# Searching crystals of four elements for a desired band gap

Using MS2 in GPAW, we went through 12 crystals of four elements one candidate at a time, looking for one with a band gap of 1.3 eV, within 0.1 eV. The geometries used throughout were relaxed beforehand with r2SCAN, a different method from the one used for the properties.

The mean atomic mass of each candidate is already available, as the following table shows.

| candidate | mean atomic mass (u) |
|---|---|
| AlGa2BN4 (Pm) | 29.16 |
| Ga2InSbAs2 (Imm2) | 87.64 |
| YSc2InN4 (Cmmm) | 43.71 |
| In2CdGeO6 (P-6m2) | 51.07 |
| MnZnC2O6 (R-3) | 24.03 |
| Ti2WSi2Ge4 (C2) | 69.58 |
| AlCdAsSe (R3m) | 73.32 |
| ZnCu2GeSe4 (I-42m) | 72.62 |
| Mg3TeSeS (P3m1) | 51.92 |
| TiSi2GeO8 (Imm2) | 25.39 |
| TiTaSi2Ge2 (F222) | 71.71 |
| RuWCN (P3m1) | 77.73 |

In earlier results for crystals of four elements, candidates with a higher mean atomic mass mostly had a smaller band gap, so we let the mean atomic mass steer the search. The first candidate is TiTaSi2Ge2, with a band gap of 0.0 eV. This is too low, so we turn to a crystal with a lower mean atomic mass: YSc2InN4, whose mean atomic mass is 43.71 u. It gives 1.1 eV. Being below the target, this calls for a candidate with a lower mean atomic mass. AlGa2BN4, at 29.16 u, gives 3.1 eV. In short, the search comes up empty. Judging by the results so far and the rule we followed, the wanted crystal should have a mean atomic mass between 29.16 u and 43.71 u, but the candidates not yet computed all lie outside this range. The closest value we obtained was 1.1 eV, for YSc2InN4.